The question is which of 13 crystals that contain cadmium has a band gap of 0.83 eV, within 0.10 eV. The band gap is calculated for one candidate at a time with PW91 in GPAW. The structures used here come from earlier relaxations with PBEsol.

Each candidate's mean atomic mass is already available and appears in the table below.

| candidate | structure | mean atomic mass (u) |
|---|---|---|
| ZnCd3HgS5 | Cm | 76.35 |
| ZnCdGeO4 | Pmma | 44.92 |
| MnZnCd2O4 | P3m1 | 51.14 |
| ZnCdC2O6 | R-3 | 29.78 |
| Zn3CdTeSe3 | Cm | 84.13 |
| MgZnCd2As2I2 | Pm | 89.77 |
| Cd2SnTeSe2 | P3m1 | 104.85 |
| Na4MgCd | I422 | 38.11 |
| ZnCd2SeS2 | Imm2 | 72.22 |
| ZnCdO2 | P4/mmm | 52.45 |
| ZnCdSi2O6 | R3 | 33.00 |
| Mg3CdO4 | P-43m | 31.17 |
| MgCd3O4 | P-43m | 53.19 |

Earlier results for crystals that contain cadmium show that those with a higher mean atomic mass mostly have a smaller band gap. This guides the choice of the next candidate.

Starting with MgCd3O4, the band gap is 0.49 eV. Since the value is too low, a lower mean atomic mass is needed. MnZnCd2O4 has 51.14 u and gives 0.00 eV. Against the tendency, MnZnCd2O4 moved the value away from the target. Mean atomic mass is clearly not all that counts. I continue. Since the value is too low, a lower mean atomic mass is needed. ZnCdSi2O6 has 33.00 u and gives 3.05 eV. A straight line through the last two results puts the target at a mean atomic mass of about 46.20 u. Of those left, ZnCdGeO4 comes nearest (44.92 u). It gives 0.79 eV. With this, the crystal that meets the target of 0.83 eV is found, and the search ends.